## BiSbO4 (Cmmm): locating a target band gap as a function of strain along [001] under uniaxial stress

This search addresses the strain along [001] under uniaxial stress at which BiSbO4 (Cmmm) attains a band gap of 1.66 eV (tolerance 0.01 eV), using GPAW at the HSE06@PBE level. The geometries used here were obtained from an earlier relaxation with PBE. Only the settings 0, +0.8, +1.6 and +2.4 % were accessible to the calculations.

The first run, at 0 %, gives 1.84 eV. The value from the first run at an extreme setting was found to be too high, which left settings on one side only. +1.6 % was taken next and gave 1.72 eV. A linear estimate from the last two runs places the target near +2.40 %, so the closest available setting, +2.4 %, is used next and yields 1.66 eV. With this value, the target of 1.66 eV is reached within the tolerance after three runs, and the search was stopped.